At which pressure does the lattice parameter a of AlN (wurtzite) reach 3.0956 Å, within 0.0020 Å? This section answers the question with MEAM calculations in LAMMPS. The set of allowed settings is limited to 0, 2, 4 and 8 GPa.

A first calculation at 0 GPa yields 3.1123 Å.
At this point the value is too high. It is known that pressure usually shortens the lattice parameters, so the search moves to 4 GPa. The result there is 3.0955 Å.
With this result close enough to 3.0956 Å, the search ends after two runs.